The question for AlGaAsN (Pmm2) is at which biaxial strain in the (001) plane its mean nearest-neighbour distance reaches 2.1366 Å, within 0.0009 Å. We answer it with PET-OMat-S calculations in UPET 0.3.1. We can run the calculation at 0, +0.75, +1.5 and +2.25 %, but not at settings between these values.

A first run at 0 % yields 2.1180 Å. Our current value was too low. Physics helps here: stretching a crystal usually moves its atoms apart. That fixes the side of the next setting, +1.5 %, and the run there gave 2.1306 Å. Drawing a straight line through the last two results puts the target at roughly +2.21 %. The next run was therefore at +2.25 %, the nearest available setting, and gives 2.1367 Å. That result falls inside the tolerance, and the search ends after three runs.